# Finding the biaxial strain in the (0001) plane at which GaInSe2 (P-3m1) reaches the wanted volume per atom

The task is to find the biaxial strain in the (0001) plane giving GaInSe2 (P-3m1) a volume per atom of 25.2 Å³, to within 0.1 Å³. Runs are done with LDA in GPAW. The available settings are limited to -2.4, -1.2, 0, +1.2 and +2.4 %.

Run 1 at 0 % gives 25.6 Å³. So far the result is too high, and stretching a crystal usually gives it more volume. The search therefore moves to -2.4 %, giving 24.7 Å³. A straight line through the last two runs reaches the target at about -1.1 %. The nearest available setting, -1.2 %, gives 25.2 Å³. The result meets the target of 25.2 Å³ within tolerance, and the search is complete.